Here the question is which of 12 crystals of space group Pmm2 that contain oxygen gives a density of 5.0 g/cm³. A deviation of 0.1 g/cm³ is allowed. The density is calculated candidate by candidate, using SevenNet-l3i5 in SevenNet 0.13.0. The table lists the mean atomic mass of each candidate. These values are already known.

```json
[
  {"candidate": "CaTi2PbO6", "mean atomic mass (u)": 43.90},
  {"candidate": "ZrSn2Pb3O9", "mean atomic mass (u)": 72.95},
  {"candidate": "KLaHf2O6", "mean atomic mass (u)": 63.10},
  {"candidate": "Sr2ZrPbO6", "mean atomic mass (u)": 56.97},
  {"candidate": "Li2TaNbO6", "mean atomic mass (u)": 38.37},
  {"candidate": "SrTi2PbO6", "mean atomic mass (u)": 48.65},
  {"candidate": "BaTi2PbO6", "mean atomic mass (u)": 53.63},
  {"candidate": "Hf2TiGeO8", "mean atomic mass (u)": 50.46},
  {"candidate": "Sr2LaTaO6", "mean atomic mass (u)": 59.11},
  {"candidate": "Ba3ZrTi2O9", "mean atomic mass (u)": 49.53},
  {"candidate": "Ba2SrTi3O9", "mean atomic mass (u)": 43.32},
  {"candidate": "KScTi2O6", "mean atomic mass (u)": 27.58}
]
```

Among crystals of space group Pmm2 that contain oxygen, a higher mean atomic mass mostly goes with a higher density. Earlier results show this. We use it to pick the next candidate.

KScTi2O6 is calculated first. The result is 3.6 g/cm³.

Too low. The next candidate needs a higher mean atomic mass. That is Ba2SrTi3O9, at 43.32 u. Its result is 5.5 g/cm³.

A linear estimate from the last two results gives a mean atomic mass of about 39.18 u. Li2TaNbO6 is nearest among those left. Its mean atomic mass is 38.37 u, and it gives 4.9 g/cm³.

The value lies within the tolerance. The crystal we wanted has been found.